The question here is at which strain along [11-20] under uniaxial stress the volume per atom of SrMg2Bi2 (P-3m1) reaches 30.555 Å³, within 0.030 Å³. We answer it with calculations using LDA in SIESTA 5.4.2. Keep in mind that runs exist for -2.4, -1.2, 0, +1.2 and +2.4 % only.

Starting at 0 %, we obtain 30.404 Å³. Given that the value is too low and that stretching a crystal usually gives it more volume, the appropriate next setting is +2.4 %. It yields 30.743 Å³. A linear estimate from the last two runs puts the target near +1.1 %. We use the closest available setting, +1.2 %, and get 30.571 Å³. With this result the target of 30.555 Å³ is met, and the search ends.